### Determination of the pressure that gives TiCu4S4 (I-42m) a specified lattice parameter c

Calculations with PBEsol in ABINIT 10.8.3 are used to find the pressure that brings the lattice parameter c of TiCu4S4 (I-42m) to 10.20 Å within 0.03 Å. Only the following settings can be evaluated: 0, 5, 10 and 20 GPa.

The first run, at 5 GPa, gives 10.29 Å. With the result too high, the next setting is chosen on the side indicated by physics: pressure usually shortens the lattice parameters. The run at 20 GPa returns 9.93 Å.

A straight line through the last two runs reaches the target at about 8.8 GPa. The nearest available setting is 10 GPa, which gives 10.14 Å. The search ends without a setting that satisfies the tolerance. Between the adjacent settings 5 GPa and 10 GPa the result crosses 10.20 Å, but neither value is close enough. Of the two, 10 GPa comes closest with 10.14 Å. Interpolating linearly, the target would be reached at about 8.0 GPa.